Finding the strain along [100] under uniaxial stress that gives YScIn2N4 (Pmm2) its desired volume per atom

At which strain along [100] under uniaxial stress does the volume per atom of YScIn2N4 (Pmm2) reach 13.17 Å³, within 0.01 Å³? Calculations with optB88-vdW in SIESTA 5.4.2 are used to answer this question. Within this study, a crystal can be computed at -0.8, 0, +0.8 and +1.6 % only.

The search begins at 0 %, where the result is 13.23 Å³. It is well established that stretching a crystal usually gives it more volume. As the current result was too high, the setting -0.8 % was the sensible next choice, and it returned 13.17 Å³. The result falls within the tolerance, which concludes the search.